The question was at which thickness of a film with (11-20) faces the electron affinity of AlN (wurtzite) came to 2.421 eV, within 0.030 eV. This was answered by r2SCAN+D4 calculations in the unnamed plane-wave code. Only the settings 4.7, 6.3, 7.8 and 9.4 Å were available for runs.

A first calculation at 6.3 Å gave 2.639 eV. Since the value was too high and one run gave no direction, the next run was placed at 4.7 Å. Result: 2.934 eV.

The last step went the wrong way, so the next run was at 9.4 Å, on the other side. It gave 2.421 eV. That met the target within the tolerance. The search was closed after three runs.